Among 10 crystals that contain copper, we look for a mean nearest-neighbour distance of 2.5234 Å, within 0.0100 Å, by computing one candidate at a time with PET-OMAD-S in UPET 0.3.1.

The following table gives the known mean atomic mass of each candidate.

| candidate | structure | mean atomic mass (u) |
|---|---|---|
| ZnCuAgSnTe4 | Ama2 | 108 |
| Cu3SbSe4 | P-43m | 79 |
| TlCu4S3 | P4/mmm | 69 |
| CuAu | P4/mmm | 130 |
| ScCuAs2 | P4/nmm | 65 |
| Cu2AuI3 | P3m1 | 117 |
| ScGaCu2 | Heusler | 60 |
| CuAsN2 | I-42d | 42 |
| CuAu2Sn3 | Cmc2_1 | 136 |
| HfCu | R-3m | 121 |

In earlier results for crystals that contain copper, crystals with a higher mean atomic mass mostly show a larger mean nearest-neighbour distance. The search relies on this trend. The first candidate is CuAu, whose mean nearest-neighbour distance comes out at 2.6779 Å. To bring the value down, we move to ZnCuAgSnTe4, which has a lower mean atomic mass (108 u). Its result is 2.6021 Å. From a straight line through the two most recent results, the target corresponds to a mean atomic mass of about 85 u. The closest remaining crystal is Cu3SbSe4 (79 u), with a result of 2.5245 Å. This makes it the crystal sought, and the search stops here.